The aim is to find the strain along [001] under uniaxial stress that brings the uniaxial stress of TiC (rock salt) to 8.450 GPa, to within 1.000 GPa. Calculations use PBE in SIESTA. We can run at -2, -1, +1 and +2 % only.

At −2 %, the first result is −10.499 GPa. Next comes +1 %, chosen because more stretching needs more tensile stress and the value so far is too low. This run gives 4.690 GPa. A straight line through the last two runs reaches the target at about +1.7 %. The nearest available setting is +2 %, which gives 8.513 GPa. The target of 8.450 GPa is thus met within the tolerance after three runs.